The aim was to find, among 13 crystals that contain zinc, one whose formation energy is -0.67 eV/atom to within 0.08 eV/atom, calculating candidates one after another with LDA in CP2K. The table gives the known mean atomic mass of every candidate.

```
candidate           mean atomic mass (u)
HgZnTe2 (P6_3mc)                  130.29
CaZnO2 (Cmmm)                      34.36
Zn3HgSeS3 (P3m1)                   71.49
Zn2GaAgS4 (I-42m)                  54.57
ZnIn2O4 (spinel)                   51.29
KZnSb (P6_3mc)                     75.41
ZnFeO2 (P4/mmm)                    38.31
Zn3HgTe2Se2 (P3m1)                101.23
Zn3HgS4 (P-4m2)                    65.62
ZnGeTe2 (R-3m)                     98.30
MgZnF4 (I4_1md)                    27.61
ZnSi2GeN4 (I-4)                    31.28
ZnSn3O4 (P4mm)                     60.69
```

In earlier results for crystals that contain zinc, the formation energy was mostly higher where the mean atomic mass was higher. The search uses this as a guide.

For Zn3HgS4, the first candidate, the formation energy is -0.76 eV/atom. The value is below the target, and the next candidate therefore has a higher mean atomic mass. For KZnSb, with 75.41 u, the result is -0.29 eV/atom. The last two results, taken on a straight line, call for a mean atomic mass near 67.49 u, and the best match remaining, Zn3HgSeS3 with 71.49 u, gives -0.68 eV/atom. With this the target of -0.67 eV/atom is met within the tolerance, and this crystal is the answer.